The following question is considered: which of 8 crystals that contain barium has a density of states near the Fermi level of 0.267 states/eV per atom, within 0.030 states/eV per atom? The density of states near the Fermi level is obtained with rSCAN in GPAW, one candidate after another. Prior to these calculations, the structures had been relaxed with PBEsol. Values of the mean atomic mass, known beforehand for every candidate, are collected in the following table.

| candidate | structure | mean atomic mass (u) |
|---|---|---|
| BaPb | Cmcm | 172.26 |
| BaSi | Cmcm | 82.71 |
| BaSrSi4 | P2/m | 56.22 |
| BaGe | Cmcm | 104.98 |
| BaLu2Ta | P-6m2 | 167.06 |
| BaSn | Cmcm | 128.02 |
| BaLu2Hf | P-6m2 | 166.44 |
| BaLu2Ti | P-6m2 | 133.78 |

Among crystals that contain barium, earlier results indicate that the density of states near the Fermi level is mostly higher where the mean atomic mass is higher. The candidates are selected with this in mind.

1. A value of 0.351 states/eV per atom results for BaPb, the first candidate.
2. A crystal with a lower mean atomic mass is needed because the last value is too high. The choice falls on BaLu2Hf (mean atomic mass 166.44 u), which gives 0.928 states/eV per atom.
3. For BaLu2Hf, the result departs from the target instead of approaching it. The mean atomic mass therefore cannot be the sole guide, and the search goes on. To lower the result, a crystal with a lower mean atomic mass is required, and BaGe, with 104.98 u, is selected. It gives 0.259 states/eV per atom.

This crystal meets the target of 0.267 states/eV per atom within the tolerance and is thus the one that was sought. The search required three runs.